Calculations with GPAW at the PBE level are employed to determine the share of Si replaced by Ge at which the lattice parameter a of Si3Sn (R3m) equals 4.07 Å within 0.01 Å. It should be kept in mind that the available settings are limited to 0, 33.3, 66.7 and 100 %.

The first run, at 33.3 %, gives 4.13 Å.

Being too high, the value calls for a second run to find the direction, and at 66.7 % this yields 4.18 Å.

Reversing direction after a step the wrong way, the search continues at 0 % and obtains 4.07 Å.

The result is therefore close enough to the target, and the search concluded after three runs.